### Target band gap search across crystals that contain boron

Task: among 14 crystals that contain boron, locate one whose band gap lies within 0.10 eV of 2.85 eV. Each candidate gets its own r2SCAN calculation in the unnamed code.

The table below gives the mean atomic mass, known in advance, for each candidate.

\begin{tabular}{lrr}
\hline
candidate & structure & mean atomic mass (u) \\
\hline
B12As2 & R-3m & 19.97 \\
ZrB & NiAs type & 51.02 \\
WB3 & Fm-3m & 54.07 \\
B4As3N & Pmm2 & 35.25 \\
MgB4 & Pnma & 13.51 \\
BP & wurtzite & 20.89 \\
Al3BSb4 & Cm & 72.35 \\
Pb2B & P6\_3/mmc & 141.74 \\
B3As2N & I-4m2 & 32.71 \\
RhIr2B2 & I4/mmm & 101.79 \\
B2AsN & I-42d & 27.64 \\
B6As & Pm-3m & 19.97 \\
B5H9 & I4mm & 4.51 \\
Si3B & Cu3Au type & 23.77 \\
\hline
\end{tabular}

Earlier results for crystals that contain boron show that those with a higher mean atomic mass mostly have a smaller band gap. This guides the choice of candidates.

1. B2AsN goes first, with a band gap of 2.42 eV.
2. That is too low, so we move to a crystal with a lower mean atomic mass: B12As2, at 19.97 u. It gives 2.88 eV.

This crystal is the one the search looks for, so it stops here.